**The density of crystals of space group P4/mmm and the search for a target value**

Which of 10 crystals of space group P4/mmm has a density of 8.795 g/cm³, within 0.200 g/cm³? To find out, the density is calculated with PBE in VASP for one candidate at a time.

As a guide, the following table lists the known mean atomic mass of each candidate.

```
candidate  mean atomic mass (u)
KTiNi4                       54
TiSeF2                       41
Sr4HfO                       91
ErInC                        98
ScSiS4                       34
Si3Br                        41
Ga3SbN2                      60
Ba2AlO                       79
LiZrN                        37
Hg2O                        139
```

The search is guided by a trend seen in earlier results for crystals of space group P4/mmm, namely that those with a higher mean atomic mass mostly also have a higher density.

Our first calculation is for Si3Br, and the result is 3.738 g/cm³.

This is too low, so the next candidate should have a higher mean atomic mass. We take Hg2O, with a mean atomic mass of 139 u, and obtain 8.619 g/cm³.

This value lies within the tolerance of the target, so this crystal is the one we were looking for.